I looked for the share of Br replaced by Se at which the lattice parameter b of BeBr2 (Ibam) comes to 10.50 Å, within 0.02 Å, using r2SCAN+D3(BJ) in VASP. Runs are possible only at 0, 5, 12.5 and 25 %.

The first setting is 25 %. The result is 10.72 Å.

With the first run at the limit of the range giving a value that was too high, every remaining setting lies on one side of it. Next in line was 5 %, which gave 10.49 Å. This lies within the tolerance of the target, which ends the search.